We look for the pressure that gives Ba2AuSbS4 (Pmmm) a volume per atom of 28.24 Å³, within 0.05 Å³, using r2SCAN+D3(BJ) calculations in VASP 6.6.1. Runs can only be set up at the following settings: 0, 0.5, 1 and 1.5 GPa.

A first calculation at 1 GPa yields 27.58 Å³.

So far the result is too low, and it is known that pressure lowers the volume per atom. The search therefore continues with 0 GPa and obtains 28.24 Å³. Since this is within the tolerance, no further runs are needed. In total the search took two runs.